Tuning the maximum zone-centre phonon frequency without LO shift of MgGa4CdO8 (F-43m) by biaxial strain in the (001) plane

For MgGa4CdO8 (F-43m), the biaxial strain in the (001) plane that gives a maximum zone-centre phonon frequency without LO shift of 714.6 cm⁻¹, within 1.0 cm⁻¹, is sought with PBE calculations in VASP 6.6.1. Runs can be made at -2, -1, 0, +1 and +2 % and at no other settings.

Run one: 0 %, with 708.1 cm⁻¹. Too low so far. With a single run the direction is unknown, so +2 % is tried next: 694.0 cm⁻¹.

On a straight line through the last two points, the target lies at about −0.9 %. A run at the nearest setting, −1 %, gives 714.2 cm⁻¹. This is within tolerance of the target, 714.6 cm⁻¹, and the search ends after three runs.